The question was at which pressure the lattice parameter a of Mg2Ge (antifluorite) would come to 6.351 Å, with a tolerance of 0.008 Å. Calculations with PBE in VASP were used to answer it. Runs could be carried out only at 0, 1.5, 3 and 4.5 GPa.

The search began with a run at 0 GPa and a result of 6.414 Å. The value at that point was too high. Since pressure usually shortens the lattice parameters, the next run used 3 GPa, which gave 6.301 Å.

A straight line through the last two runs reached the target at about 1.7 GPa. The nearest available setting was 1.5 GPa, which gave 6.354 Å. This was within the tolerance, and the search ended there.